This section searches 12 sheets that contain titanium for an energy above the bulk of 0.45 J/m² within 0.01 J/m², calculating one candidate at a time with rev-vdW-DF2 in Quantum ESPRESSO.

From earlier calculations, the mean nearest-neighbour distance of the candidates is as follows.

<table>
<tr><th>candidate</th><th>form</th><th>mean nearest-neighbour distance (Å)</th></tr>
<tr><td>TiMoTe4</td><td>single layer</td><td>2.75</td></tr>
<tr><td>TiSe2</td><td>3 layers</td><td>2.55</td></tr>
<tr><td>Ti2PTe2</td><td>single layer</td><td>2.60</td></tr>
<tr><td>TiTe2</td><td>3 layers</td><td>2.77</td></tr>
<tr><td>TiGeO3</td><td>2 layers</td><td>1.93</td></tr>
<tr><td>Hf3TiS8</td><td>2 layers</td><td>2.49</td></tr>
<tr><td>TiS2</td><td>2 layers</td><td>2.44</td></tr>
<tr><td>Zr2HfTiSe8</td><td>2 layers</td><td>2.63</td></tr>
<tr><td>Zr2TiWSe8</td><td>2 layers</td><td>2.59</td></tr>
<tr><td>HfTiTe2Se2</td><td>2 layers</td><td>2.66</td></tr>
<tr><td>TiPbCl6</td><td>single layer</td><td>2.42</td></tr>
<tr><td>TiAsI</td><td>2 layers</td><td>2.63</td></tr>
</table>

The selection relies on a trend found earlier for sheets that contain titanium: a larger mean nearest-neighbour distance mostly accompanies a higher energy above the bulk. The first calculation, for Zr2TiWSe8, yields an energy above the bulk of 0.41 J/m². The value lies below the target. Choosing a larger mean nearest-neighbour distance, the next candidate is HfTiTe2Se2 at 2.66 Å, giving 0.36 J/m². The rule of thumb fails for HfTiTe2Se2, whose result moved away from the target. Factors other than the mean nearest-neighbour distance evidently contribute, and further candidates are examined. Since the value is too low, the search moves to a larger mean nearest-neighbour distance and takes TiTe2 (2.77 Å), which yields 0.44 J/m². This crystal is therefore the one sought, and the search ends.